**A wanted surface energy among films with (11-20) faces**

Question: which of 10 films with (11-20) faces reaches a surface energy of 1.328 J/m², within 0.050 J/m²? I answer it one calculation at a time, with PBEsol in VASP.

Known mean nearest-neighbour distances of the candidates, from earlier calculations:

\begin{tabular}{lrrr}
\hline
candidate & crystal structure & film & mean nearest-neighbour distance (Å) \\
\hline
ZrSiC2(11-20) & P3m1 & 6.6 Å & 1.94 \\
CeTiS2(11-20) & R-3m & 7.5 Å & 2.47 \\
AlIn4P5(11-20) & R3m & 6.1 Å & 2.47 \\
MgZnO2(11-20) & P3m1 & 8.2 Å & 1.92 \\
Cs2O(11-20) & R-3m & 14.4 Å & 2.71 \\
NaInSe2(11-20) & R-3m & 6.0 Å & 2.69 \\
Al3Ni(11-20) & R-3m & 4.2 Å & 2.51 \\
NaSbTeSe(11-20) & R3m & 8.4 Å & 2.73 \\
Mg2SeS(11-20) & R-3m & 9.4 Å & 2.55 \\
TiAlN2(11-20) & P3m1 & 4.7 Å & 1.86 \\
\hline
\end{tabular}

My choice follows earlier results for films with (11-20) faces, in which the surface energy is mostly lower where the mean nearest-neighbour distance is larger.

The first calculation, for Mg2SeS(11-20), gives 0.928 J/m². Below target. The next choice is AlIn4P5(11-20), with a smaller mean nearest-neighbour distance of 2.47 Å, giving 0.758 J/m². AlIn4P5(11-20) went the wrong way, contrary to the rule of thumb. The mean nearest-neighbour distance does not decide everything. The search goes on. To bring the value up, the next candidate should have a smaller mean nearest-neighbour distance. The choice is ZrSiC2(11-20), at 1.94 Å, which gives 1.354 J/m². That matches 1.328 J/m², so the search ends here.